**Searching among films with (110) faces for a chosen electron affinity**

The search covers 9 films with (110) faces, with the goal of an electron affinity of 5.243 eV within 0.200 eV. One candidate at a time is calculated with rSCAN, run in GPAW. The calculations start from structures that had previously been relaxed with PBEsol.

For each candidate, the band gap has been computed before. The following table lists these values.

```
candidate,crystal structure,film,band gap (eV)
LiH(110),rock salt,4.2 Å,2.98
LiCl(110),rock salt,16.1 Å,5.84
GeS2(110),I-42d,9.8 Å,2.26
GaCuSe2(110),I-42d,7.9 Å,1.39
AlP(110),zinc blende,5.8 Å,0.59
ZnSnAs2(110),I-42d,8.3 Å,0.64
CdTe(110),zinc blende,11.4 Å,1.72
SiGe(110),zinc blende,"17.6 Å, H-capped",1.04
GaP(110),zinc blende,5.8 Å,0.61
```

In earlier results for films with (110) faces, candidates with a larger band gap have mostly had a smaller electron affinity. This is used here to narrow the choice. For GaCuSe2(110), the first candidate, the result is 3.986 eV. Since the last result is too low, AlP(110) is chosen next for its smaller band gap of 0.59 eV. The calculation gives 5.257 eV. This crystal meets the requirement, and the search is complete after two runs.